The search varies the biaxial strain in the (11-20) plane until the minimum direct gap of SiO2 (P3_121) matches 5.82 eV within 0.02 eV, using PBE+D3 in VASP 6.6.1. The calculations use crystal structures relaxed beforehand with another method, PBE. Only the settings 0, +1, +2 and +3 % are available for this search.

A first run at +3 % returns 5.62 eV. The first result, from a setting at the end of the range, lies below the target. The remaining settings all lie on one side, and the search picks +2 % from them. This run returns 5.82 eV. This meets the target of 5.82 eV within the tolerance, so no further run follows.